Our aim is a mean nearest-neighbour distance of 2.302 Å for YSc2InN4 (Pmm2), within 0.001 Å, by choosing the biaxial strain in the (001) plane. We find the right setting through PBE calculations done with VASP 6.6.1. Keep in mind that runs are possible at 0, +0.8, +1.6 and +2.4 % and at no other settings.

At 0 %, the first calculation yields 2.284 Å. We know that stretching a crystal usually moves its atoms apart. With the current value too low, this points to +1.6 % as the next setting, and the run there gives 2.302 Å. With this, the target of 2.302 Å is met within the tolerance, and we stop.